Among 12 crystals with the antifluorite structure, we searched for one with an electron–phonon coupling constant of 0.180, within 0.010, calculating one candidate at a time with the unnamed code at the PBEsol level.

For each candidate, the table below gives the Fermi velocity obtained in earlier calculations.

```
candidate,mean Fermi velocity (×10⁵ m/s)
In2Au,11.398
Mg2Cd,9.425
In2Ag,12.557
Ir2Sb,9.923
Ga2Pt,10.587
Ga2Au,11.171
Al2Au,10.883
Mg2Zn,9.237
Al2Cu,11.346
Rh2P,8.941
In2Pd,11.704
Co2P,4.983
```

For crystals with the antifluorite structure, earlier results indicate that the electron–phonon coupling constant is mostly larger where the Fermi velocity is higher. We use this to guide the choice.

The first candidate is Al2Au, with a calculated electron–phonon coupling constant of 0.329. Being too high, this led us to a candidate with a lower Fermi velocity, namely Rh2P (8.941 ×10⁵ m/s), for which the calculation gives 0.177. Since this lies within the tolerance, this crystal is the one that was looked for, and two runs were needed in all.